The aim is a lattice parameter c of 10.5146 Å for Zr2HfGeO8 (Amm2), within 0.0090 Å. The pressure required is searched for with PBEsol in Quantum ESPRESSO 7.5. Calculations are available for 0, 1.5, 3, 4.5 and 6 GPa only.

A first run at 1.5 GPa gives 10.5322 Å.
It is known that pressure usually shortens the lattice parameters. As the current value is too high, 4.5 GPa is run next and gives 10.4440 Å.
The results at 1.5 GPa and 4.5 GPa enclose the target. A run at 3 GPa, between these settings, gives 10.4865 Å.
The target of 10.5146 Å falls between the results for 1.5 GPa and 3 GPa, which are adjacent settings, yet neither result is within the tolerance. 1.5 GPa comes closest, at 10.5322 Å. A straight line between the two results gives about 2.1 GPa.